The question was at which biaxial strain in the (001) plane the density of Ta5NbN3 (Cm) reaches 14.392 g/cm³, to within 0.030 g/cm³. I've tried to answer it with PBE calculations in the unnamed plane-wave code. We can run at -2, -1, 0, +1 and +2 %, but not at anything in between or beyond those.

At 0 %, the starting point, the result was 14.228 g/cm³. So far the value had come out too low. As stretching a crystal usually lowers its density, the sensible next step was -1 %, and that run gave 14.386 g/cm³. That falls within the tolerance, so no further runs were needed.